### The biaxial strain in its plane required for a target mean nearest-neighbour distance in VSnS4 (single layer)

We sought the biaxial strain in its plane at which the mean nearest-neighbour distance of VSnS4 (single layer) reaches 2.406 Å within 0.001 Å, using PBEsol calculations in GPAW. Calculations are available only at the following settings: -0.75, 0, +0.75 and +1.5 %.

An initial calculation at 0 % yields 2.401 Å.

Because stretching a crystal usually moves its atoms apart, a value that is too low indicates on which side the target lies. The next run was therefore made at +0.75 % and yielded 2.405 Å. The tolerance is thus satisfied, and the search terminates after two runs.